The task is to find the pressure that brings the volume per atom of Pd (fcc) to 14.51 Å³, within 0.03 Å³. Each run is an EAM calculation in LAMMPS. Only the settings 0, 2.5, 5 and 7.5 GPa are open to us.

The search starts at 0 GPa, which gives 14.72 Å³. At this point the value is too high. A known fact helps here: pressure lowers the volume per atom. It points the search toward 5 GPa. The value for 5 GPa is 14.37 Å³.

By a linear estimate, the target lies at about 3.0 GPa. The nearest setting available is 2.5 GPa, which yields 14.53 Å³. This falls within the tolerance. No further runs are needed.